To find the share of Cl replaced by Br for which the mean nearest-neighbour distance of Cs2TeCl6 (Fm-3m) is 2.83 Å (within 0.01 Å), I ran a series of PBEsol calculations in CP2K. Only 0, 16.7, 50, 83.3 and 100 % can be used as settings.

At 83.3 %, the first calculation yields 2.95 Å. The first result exceeds the target. To find out which way to go, I made a second run at 50 % and obtained 2.90 Å. Drawing a straight line through the two most recent results puts the target at roughly 3 %. The nearest setting I can use is 0 %. It gives 2.83 Å. This is within the tolerance of the target, so I stopped the search here.

The following table gives the complete sequence of runs described above.

| share replaced (%) | mean nearest-neighbour distance (Å) |
|---|---|
| 83.3 | 2.95 |
| 50 | 2.90 |
| 0 | 2.83 |